Among 16 crystals of space group P2/m, one with a volume per atom of 17.998 Å³, within 0.600 Å³, is sought. Calculations use rev-vdW-DF2 in CP2K, one candidate per run. Candidates and their mean atomic mass, known beforehand:

\begin{tabular}{lr}
\hline
candidate & mean atomic mass (u) \\
\hline
PtMoS4 & 70 \\
ZrPtS4 & 69 \\
TaWS4 & 82 \\
HfPtS4 & 84 \\
NbAlBi2Cl2 & 101 \\
WSnTe4 & 135 \\
ZrHfS4 & 66 \\
TiPtS4 & 62 \\
ZrSnSe2S2 & 72 \\
TaPtS4 & 84 \\
HfTiNb2N4 & 59 \\
GeSnSe2S2 & 69 \\
TaSnS4 & 71 \\
HfTaSe4 & 113 \\
HfTi2NbN4 & 53 \\
ScTaSb2Cl2 & 90 \\
\hline
\end{tabular}

Earlier results for crystals of space group P2/m mostly pair a higher mean atomic mass with a larger volume per atom. The next candidate is chosen on that basis. TaPtS4 is calculated first and gives 19.619 Å³. TaWS4 follows, chosen for its lower mean atomic mass of 82 u. Result: 18.326 Å³. The result lies within the tolerance, so the search stops at this crystal.